At which pressure does the band gap of Ge2Sn2Se3S (Pm) come to 0.48 eV? We accept results within 0.01 eV. The calculations use rev-vdW-DF2 in Quantum ESPRESSO 7.5. Only the following settings are possible for the runs: 0, 1, 2, 3 and 4 GPa.

We begin with a run at 4 GPa. It gives 0.19 eV. The search started at one end of the range, and the result was too low. That leaves only the settings on one side. I chose 2 GPa for the next run. The result was 0.35 eV.

A linear estimate from the last two runs gives about 0.4 GPa. The closest setting we have is 0 GPa. The run there gives 0.48 eV. This is within the tolerance, and the search is finished.